Finding the pressure that gives SiPbP2 (P3m1) the wanted density

At what pressure does the density of SiPbP2 (P3m1) come to 4.827 g/cm³ (within 0.050 g/cm³)? To find out, we ran optB88-vdW calculations in SIESTA 5.4.2. The available settings are 0, 2, 4 and 8 GPa, and no others can be run.

The first run, at 0 GPa, gives 4.571 g/cm³. The value so far is too low. Since pressure raises the density, the next setting to try is 2 GPa, and it gives 4.849 g/cm³. With that, the result is inside the tolerance and no further runs are needed. Interpolated between the runs, exactly 4.827 g/cm³ falls at about 1.84 GPa.